We want the share of S replaced by Se at which ReWS4 (single layer) has a lattice parameter b of 5.760 Å. A deviation of up to 0.020 Å is acceptable. The calculations use optB88-vdW in CP2K 2026.2. Runs are available only at 0, 25, 50, 75 and 100 %.

First run: at 100 %, the result is 5.803 Å. The first run used an extreme setting. Its value is too high. Only settings on one side remain. The next run uses 50 %. It gives 5.650 Å.

Draw a straight line through the last two results. It meets the target near 86 %. We run the nearest setting, 75 %, and get 5.687 Å. The target, 5.760 Å, falls between the results for 75 % and 100 %. These two settings are neighbours. Neither run comes within the tolerance. 100 % is closest, with 5.803 Å. Linear interpolation puts the target at about 91 %.